The target is a lattice parameter b of 3.570 Å for Pt3IrSi4 (Pm), within 0.001 Å. We calculate with PET-MAD-S 1.6 in UPET 0.3.1 to locate the share of Si replaced by Ga that gives it. Runs are available at 0, 6.25, 12.5 and 25 % and at no other setting.

At 25 %, the first calculation yields 3.556 Å. With the first run at an end setting already too low, the search continues in the one direction left open. It tries 12.5 % and obtains 3.570 Å. With this the search reaches 3.570 Å within the tolerance and stops.